Calculations with SevenNet-0 in SevenNet are used to find the pressure that gives Nb3Co8Mo (P-4m2) a mean nearest-neighbour distance of 2.457 Å, with a tolerance of 0.002 Å. Runs are available at 0, 3, 6 and 12 GPa and at no intermediate or further settings.

A first run at 0 GPa results in 2.497 Å. It is known that pressure usually brings the atoms closer together. With the current value too high, this points to 3 GPa as the next setting. The run gave 2.486 Å.

From the last two runs, a linear estimate gives roughly 10.9 GPa. The next run is therefore at 12 GPa, the nearest possible setting, and gives 2.458 Å. The result is within the tolerance, which ends the search. In total, three runs were needed.